Among 10 crystals that contain nitrogen, one with a volume per atom of 23.34 Å³, within 0.60 Å³, is wanted. The calculations are done with PBE in the unnamed code, candidate by candidate. Here are the candidates with their mean atomic mass, which is known in advance.

```
candidate             mean atomic mass (u)
Ta2AlN2 (P6/mmm)                     83.38
TiWN2 (P-6m2)                        64.93
ScAlN2 (I4_1/amd)                    24.99
AlIn2N3 (Cmmm)                       49.77
B4N3 (R-3m)                          12.18
AlBN2 (chalcopyrite)                 16.45
Rb3N2 (P4/mmm)                       56.88
B6N (P6mm)                           11.27
In2BiN2 (I4/mmm)                     93.33
Zn2N (P3m1)                          48.26
```

Earlier results for crystals that contain nitrogen show that those with a higher mean atomic mass mostly have a larger volume per atom. We use this to guide the choice of the next candidate.

1. The first candidate is TiWN2, with a volume per atom of 10.02 Å³.
2. The value lies below the target. We therefore choose a crystal with a higher mean atomic mass, namely In2BiN2 (93.33 u), which gives 23.31 Å³.

Since this is close enough to 23.34 Å³, we have found the crystal and stop here after two runs.